## A wanted density for Ru (hcp) by adjusting the biaxial strain in the (11-20) plane

The aim is the biaxial strain in the (11-20) plane at which Ru (hcp) has a density of 12.1 g/cm³, to within 0.1 g/cm³. Calculations use GFN1-xTB in tblite. Only the settings -3.6, -2.4, -1.2 and 0 % are available for calculation, and no values in between can be run.

The first run, at 0 %, gives 11.9 g/cm³. It is known that stretching a crystal usually lowers its density. Because the current value is too low, the next run used -2.4 % and obtained 12.4 g/cm³. The last two runs, joined by a straight line, point to about -1.0 %. At -1.2 %, the nearest available setting, the result is 12.2 g/cm³. Since the result is within the tolerance, the search ends.